Searching crystals of space group P-3m1 for a target elastic constant C33

I look among 13 crystals of space group P-3m1 for one with an elastic constant C33 of 313.1 GPa within 10.0 GPa, calculating each candidate in turn with MACE-MPA-0 in MACE. Earlier calculations provide the mean nearest-neighbour distance for each candidate, as follows.

| candidate | mean nearest-neighbour distance (Å) |
|---|---|
| LaCeCu2Sn2 | 2.8707 |
| RuMo2Si6 | 2.4279 |
| Hf4W2BN | 2.4461 |
| LuY2N3 | 2.4223 |
| Ti2CrN3 | 2.0776 |
| AlAu2BiO4 | 2.0943 |
| Zn3Te2Se | 2.7840 |
| LuSc2N3 | 2.2895 |
| MgBe2As2 | 2.4096 |
| Nb6CN2 | 2.1810 |
| NaLiSn4O6 | 2.2531 |
| Y2ScN3 | 2.3791 |
| Ti2NbN3 | 2.1246 |

My choice was guided by earlier results for crystals of space group P-3m1. In these, a larger mean nearest-neighbour distance mostly comes with a lower elastic constant C33.

NaLiSn4O6 comes first, and its elastic constant C33 is 16.3 GPa.

Too low, so next comes AlAu2BiO4 with a smaller mean nearest-neighbour distance of 2.0943 Å, giving 317.5 GPa.

With this result, the search is complete. This is the crystal I was after.